# Screening crystals of three elements by density

PET-MAD-S 1.6 calculations in UPET are run on 14 crystals of three elements, one at a time, until one shows a density of 8.944 g/cm³ within 0.300 g/cm³. The mean atomic mass of each candidate is known in advance and given below.

```
candidate  structure  mean atomic mass (u)
TaMo3As4      Cmc2_1                 96.06
BaCa2F6        P-3m1                 36.83
Ti3Be2Ga       P-3m1                 38.56
GaIn3S4        I-42m                 67.80
Mg3As2P4       P-43m                 38.52
TaVGe           P3m1                101.51
TaNbSb2         Imm2                129.34
SrCaF4          Imma                 33.95
Ni6SbTe2        I4mm                 81.01
GaCuTe2       I4/mcm                 97.12
Ag3Cl2F       I4/mmm                 68.92
Hf3W2C5        I-4m2                 96.32
ZrTi2N3       I4/mmm                 38.16
GaBO3           R-3c                 25.71
```

In earlier results on crystals of three elements, the density was mostly higher for those with a higher mean atomic mass. This trend guides the choice.

The first calculation, for SrCaF4, gives a density of 3.795 g/cm³. The result lies below the target. A crystal with a higher mean atomic mass comes next, TaMo3As4 (96.06 u), and gives 9.518 g/cm³. The result lies above the target. A crystal with a lower mean atomic mass comes next, Ni6SbTe2 (81.01 u), and gives 8.864 g/cm³. This is the crystal the search was looking for. It took three runs.